# Search for a target volume per atom among crystals of four elements

Aim: find which of 13 crystals of four elements reaches a volume per atom of 30.71 Å³, give or take 0.70 Å³. Method PBE+D4, program CP2K 2026.2, one crystal at a time.

The mean atomic mass of each candidate, known before the search:

```json
[
  {"candidate": "Li2AlGaO4", "structure": "Pc", "mean atomic mass (u)": 21.8},
  {"candidate": "AlGaSbP", "structure": "R3m", "mean atomic mass (u)": 62.4},
  {"candidate": "GaB2SbN2", "structure": "Cm", "mean atomic mass (u)": 40.2},
  {"candidate": "Sr2SeSO2", "structure": "Cc", "mean atomic mass (u)": 53.0},
  {"candidate": "ZnCdSeS", "structure": "Pmm2", "mean atomic mass (u)": 72.2},
  {"candidate": "Al2In2AsP3", "structure": "Pmm2", "mean atomic mass (u)": 56.4},
  {"candidate": "AlIn2Sb2As", "structure": "Imm2", "mean atomic mass (u)": 95.8},
  {"candidate": "GaBAsN", "structure": "P-6m2", "mean atomic mass (u)": 42.4},
  {"candidate": "CuSbSeO", "structure": "R3m", "mean atomic mass (u)": 70.1},
  {"candidate": "Ga3SbPN", "structure": "Imm2", "mean atomic mass (u)": 62.7},
  {"candidate": "Ba6Bi2PN", "structure": "P-6m2", "mean atomic mass (u)": 128.7},
  {"candidate": "InBAsN", "structure": "P-6m2", "mean atomic mass (u)": 53.6},
  {"candidate": "Zn3CdHgTe5", "structure": "Cm", "mean atomic mass (u)": 114.7}
]
```

Earlier results for crystals of four elements show that those with a higher mean atomic mass mostly have a larger volume per atom. I use this to choose the next candidate.

For GaB2SbN2, the first candidate, the volume per atom is 14.32 Å³. Below target, so I go to AlIn2Sb2As, with a higher mean atomic mass of 95.8 u, and get 30.71 Å³. This is the crystal sought. Search finished after two runs.